The search for a specified band gap among sheets that contain bromine

The task is to find, among 13 sheets that contain bromine, a crystal whose band gap is 2.32 eV, with a tolerance of 0.10 eV. Each candidate is calculated in turn using rev-vdW-DF2 in VASP 6.6.1.

Earlier calculations give the mean nearest-neighbour distance for every candidate, as set out in the following table.

| candidate | form | mean nearest-neighbour distance (Å) |
|---|---|---|
| Ni2BrCl3 | 2 layers | 2.408 |
| AuBr | 4 layers | 2.501 |
| SbBrO | single layer | 2.553 |
| Fe2PBr | 4 layers | 2.345 |
| SnPbBr4 | single layer | 3.021 |
| FeCoPBr | 3 layers | 2.208 |
| VBr3 | single layer | 2.527 |
| Bi2BrClO2 | single layer | 2.598 |
| Cu2ReBr6 | 2 layers | 2.391 |
| Ge2BrN | single layer | 2.177 |
| TiMnS2Br2 | single layer | 2.476 |
| PbIBr | 2 layers | 3.124 |
| MnZnBr4 | single layer | 2.647 |

Since earlier results for sheets that contain bromine show the band gap mostly to be larger when the mean nearest-neighbour distance is larger, the candidates are chosen with this in mind.

1. We start with PbIBr. Its band gap is 2.45 eV.
2. Since the value exceeds the target, the next candidate should have a smaller mean nearest-neighbour distance. This is MnZnBr4, at 2.647 Å, which yields 1.36 eV.
3. Assuming a straight line through the last two results gives an estimated mean nearest-neighbour distance of 3.067 Å. Of the candidates still open, SnPbBr4, with 3.021 Å, is closest. It gives 2.27 eV.

This is the crystal that was sought, so the search stops after three runs.